Which of 13 crystals that contain molybdenum has a formation energy of -0.507 eV/atom, within 0.080 eV/atom? We calculate the formation energy for one candidate at a time with r2SCAN in VASP. The table below lists the known mean atomic mass of each candidate.

| candidate | structure | mean atomic mass (u) |
|---|---|---|
| V2Mo8Si3Ge3 | C2 | 73 |
| Ta5W4Mo | P4/mmm | 174 |
| Mo4Se3 | R-3m | 89 |
| VMoN2 | P-3m1 | 44 |
| Ti3Mo3C2N4 | P3m1 | 43 |
| CdMoSnO6 | P312 | 47 |
| AlMoSi | P3_212 | 50 |
| W5MoN6 | P-6m2 | 92 |
| VW2MoSi8 | P2/m | 62 |
| HfTiNbMoO8 | P2 | 45 |
| Cu5Mo | P6_322 | 69 |
| TaMoCN | P3m1 | 76 |
| IrW2MoO8 | Cmm2 | 65 |

Within crystals that contain molybdenum, earlier results show the mean atomic masses and formation energies mostly rising together, with a higher mean atomic mass usually meaning a higher formation energy. This is what guides our choice.

The first candidate is CdMoSnO6, and its formation energy comes out as -1.784 eV/atom.

To bring the result up, we choose W5MoN6, whose mean atomic mass is higher at 92 u. The calculation gives -0.218 eV/atom.

Drawing a straight line through the last two points, we expect the target at a mean atomic mass of roughly 84 u. Mo4Se3, with 89 u, is nearest among those left. Its result is 0.099 eV/atom.

For Mo4Se3 the result moved the wrong way, against the rule of thumb, which shows that the mean atomic mass does not settle everything. The search continues. To bring the result down, we choose IrW2MoO8, whose mean atomic mass is lower at 65 u. The calculation gives -1.774 eV/atom.

A linear estimate from the last two results places the target near a mean atomic mass of 81 u. The closest remaining candidate is TaMoCN, at 76 u, which gives -0.513 eV/atom.

This is the crystal we were looking for, and the search ends here.